Goal: find the strain along [100] under uniaxial stress at which the volume per atom of HfTiSi2 (P2_1/m) reaches 15.90 Å³, within 0.01 Å³. Calculations with PBE in VASP. The available settings are -2.4, -1.6, -0.8 and 0 %, and no others can be run.

The first calculation, at 0 %, returns 16.11 Å³. As stretching a crystal usually gives it more volume, a value that is too high calls for a step toward -1.6 %. That run gives 15.97 Å³. A straight line through the last two runs reaches the target near -2.40 %. Nearest available setting -2.4 % gives 15.90 Å³. This is within tolerance of the target, so the search ends.

The table gives all runs described here, in chronological order.

```
strain (%)  volume per atom (Å³)
0                          16.11
-1.6                       15.97
-2.4                       15.90
```